The goal is to find which of 9 crystals that contain phosphorus has a minimum direct gap of 0.30 eV, within 0.06 eV. The minimum direct gap is calculated with MS2 in GPAW 26.7.0, one candidate at a time. The structures used here come from an earlier relaxation with PBE.

The following table gives the mean atomic mass of each candidate, which is already known.

```
candidate  structure  mean atomic mass (u)
Ga2AsP        Pmc2_1                    61
Ga2AsP            C2                    61
AlGa5As5P         Pm                    65
AlGa2P3           R3                    43
Al2AsP            C2                    40
AlB2AsP2        P3m1                    31
In2AsP            C2                    84
Al2SbP          P3m1                    52
K2Na2PBr        P4mm                    39
```

The choice of candidate follows earlier results. For crystals that contain phosphorus, the minimum direct gap mostly falls as the mean atomic mass rises. The first crystal to be calculated is Al2SbP. It gives 0.74 eV. The last result is above the target. So I looked for a higher mean atomic mass. AlGa5As5P has a mean atomic mass of 65 u and gives 1.02 eV. With AlGa5As5P, the search moved in the wrong direction. This goes against the rule of thumb. Other things besides the mean atomic mass must matter. The next step follows. Since the value is too high, the search moves to a higher mean atomic mass. The next candidate is In2AsP, with 84 u. It gives 0.28 eV. This crystal meets the target. No further candidates need to be checked.